I want to find which of 10 films with (110) faces has an electron affinity of 1.424 eV, within 0.090 eV. I calculate the electron affinity one candidate at a time with PBE in Quantum ESPRESSO.

For reference, here is the band gap of every candidate from earlier calculations.

| candidate | crystal structure | film | band gap (eV) |
|---|---|---|---|
| HgTe(110) | zinc blende | 11.8 Å | 0.33 |
| LiInTe2(110) | I-42d | 9.2 Å | 1.67 |
| AlAs(110) | zinc blende | 16.2 Å | 1.02 |
| YSc2In2N5(110) | I4mm | 4.7 Å | 0.19 |
| KCl(110) | rock salt | 13.5 Å | 4.34 |
| Ga2SbP(110) | – | 9 Å, P at the surface | 0.32 |
| SiGe(110) | zinc blende | 6.0 Å, H-capped | 1.56 |
| MgO(110) | rock salt | 13.5 Å | 2.11 |
| Lu2Si2O7(110) | C2/m | 15.9 Å | 4.25 |
| Cs2GeF6(110) | Fm-3m | 9.7 Å | 5.82 |

Earlier results for films with (110) faces show that those with a larger band gap mostly have a smaller electron affinity. I use this to guide the choice. The first run, on MgO(110), gives 2.559 eV. To bring the value down I go to a larger band gap: KCl(110) at 4.34 eV gives 1.466 eV. I stopped here, since this crystal fits the target of 1.424 eV.